# Screening crystals of three elements for a target band gap

In this section, 12 crystals of three elements were searched for one with a band gap of 6.30 eV to within 0.10 eV. The runs were made one after another with HSE06@PBE in GPAW 26.7.0. Before these calculations, the structures had been relaxed with a different method, r2SCAN.

Already known for all candidates was the mean atomic mass, as shown in the following table.

\begin{tabular}{lr}
\hline
candidate & mean atomic mass (u) \\
\hline
Cs3AgS (P6\_3/mmc) & 107.73 \\
Cs3Sb2I9 (P-3m1) & 127.45 \\
Na2Be2O3 (P2\_1/c) & 16.00 \\
BaGe2O5 (P-1) & 45.32 \\
CsAsI4 (Cmmm) & 119.24 \\
Zr3Ge3N8 (R3) & 43.12 \\
Ca2PF (P-3m1) & 32.53 \\
Mg5ZnO6 (P-6m2) & 23.57 \\
Sr2SeS (P4/mmm) & 71.57 \\
ZnHgS2 (R3m) & 82.52 \\
NaNO3 (R3m) & 17.00 \\
CaCN2 (R-3m) & 20.03 \\
\hline
\end{tabular}

The selection was guided by earlier results for crystals of three elements, in which the band gap was mostly smaller where the mean atomic mass was higher.

1. The first crystal calculated was NaNO3. Its band gap came out at 4.69 eV.
2. The result fell short of the target, and a candidate with a lower mean atomic mass was chosen, Na2Be2O3 at 16.00 u. This gave 6.23 eV.

This crystal was therefore the one sought, and the search ended after two runs.